The band gap of SnPbSeS (Amm2) as a function of strain along [100] under uniaxial stress

For SnPbSeS (Amm2), the strain along [100] under uniaxial stress is sought at which the band gap equals 0.403 eV to within 0.006 eV. The calculations employ LDA and were run in GPAW with local orbitals. Prior to these calculations, the crystal structures had been relaxed with r2SCAN+rVV10. It should be noted that results can be obtained only at -3, -2, -1 and 0 %.

The initial run was made at -1 % and produced 0.449 eV. The result lies above the target. Since one run alone does not indicate the direction of change, a further calculation was performed at -3 %. It gave 0.391 eV. Since the target falls between the values obtained at -3 % and -1 %, an intermediate setting, -2 %, was chosen next. The result was 0.419 eV. No setting was found. The settings -3 % and -2 % are neighbours, and their results enclose the target of 0.403 eV, but each lies outside the tolerance. The result of -3 %, 0.391 eV, is the closer one. By linear interpolation, the target corresponds to approximately -2.6 %.